**Tuning the minimum direct gap of BN (zinc blende) by isotropic strain**

Calculations with PBE in the unnamed code were used to determine the isotropic strain for which BN (zinc blende) reaches a minimum direct gap of 8.98 eV, within 0.03 eV. Calculations are available only at -1.39, 0, +1.06 and +2.54 %, so the answer is limited to these settings.

The first run, at 0 %, gives 8.79 eV. As the result is too low and the direction is not yet known, a second run at +2.54 % followed, giving 8.43 eV. By a linear estimate from the last two results the target lies near -1.3 %, so the next run was at -1.39 %, the closest available, giving 8.99 eV. The result falls within the tolerance, so no further runs are needed. In total the search took three runs.

A complete list of these runs, in the order in which they were made, is given in the table that follows.

| strain (%) | minimum direct gap (eV) |
|---|---|
| 0 | 8.79 |
| 2.54 | 8.43 |
| -1.39 | 8.99 |